# Which of the crystals that contain hafnium has the mean nearest-neighbour distance we are after?

Out of 12 crystals that contain hafnium, which one comes to a mean nearest-neighbour distance of 1.85 Å, within 0.02 Å? We check the candidates one after another with PBE in GPAW 26.7.0.

The table below gives the mean atomic mass, which is known for all candidates:

| candidate | mean atomic mass (u) |
|---|---|
| Ba2ZrHfS3O3 (Cmmm) | 68.86 |
| HfWSi (P3m1) | 130.14 |
| Hf2TiNbN4 (Pmn2_1) | 69.22 |
| HfW3C4 (P-43m) | 97.26 |
| HfTa2NbV2C4 (Pm) | 78.32 |
| HfTi2O6 (C2) | 41.14 |
| HfMoN2 (P4/mmm) | 75.61 |
| KScHf2O6 (P4/mmm) | 53.70 |
| HfHgSbN (P3m1) | 128.71 |
| ZrHfSe4 (Pc) | 97.60 |
| Hf2TiTaO8 (P-4m2) | 59.48 |
| Hf3P2SeS2 (Amm2) | 92.56 |

The choice is guided by a pattern seen earlier in crystals that contain hafnium. Those whose mean atomic mass is higher mostly have a larger mean nearest-neighbour distance. The search begins with Hf2TiTaO8, giving 2.03 Å. The result is above the target, so we turn to a crystal with a lower mean atomic mass, namely HfTi2O6 (41.14 u), which gives 1.84 Å. That matches the target of 1.85 Å, so this crystal is the one the search was after.